For MgMnSe2 (P-4m2), the aim is a volume per atom of 25.94 Å³, within 0.04 Å³, by adjusting the pressure. Each run is calculated with SevenNet-l3i5 in SevenNet. Calculations are available only at 0, 0.5, 1 and 1.5 GPa.

At 0 GPa, the first run yields 26.56 Å³.

It is known that pressure lowers the volume per atom. As the current value is too high, the next run uses 1 GPa and gives 25.95 Å³. The result meets the target of 25.94 Å³ within the tolerance, so the search stops here.